Of 11 crystals that contain tellurium, one is sought whose band gap is 0.60 eV, within 0.09 eV. Runs use G0W0@r2SCAN in VASP 6.6.1, one candidate after another. Relaxation of the structures was done first, with PBEsol. Below are the candidates and their already known mean atomic mass.

```
candidate,structure,mean atomic mass (u)
CdPb3Te2Se2,R3m,143
BeCdTeSe,P3m1,82
MgCdTeSe,P3m1,86
Zn2Be3CdTe3Se3,P31m,74
ZnBeTeSe,P3m1,70
In2Ag2Te3S,C2,108
ZnCdTeSe,P3m1,96
ZnBe3Cd2Te3Se3,P31m,78
SnPb3Te2Se2,R3m,144
Li2In2Te3S,C2,82
ZnPb3Te2Se2,R3m,138
```

For crystals that contain tellurium, earlier results link a higher mean atomic mass with a smaller band gap in most cases. That trend steers the choice of candidate.

For ZnBeTeSe, the first candidate, the band gap is 2.75 eV. That is too high, so next comes a crystal with a higher mean atomic mass: ZnPb3Te2Se2, at 138 u. It gives 0.52 eV. That result meets the target of 0.60 eV, and the search stops after two runs.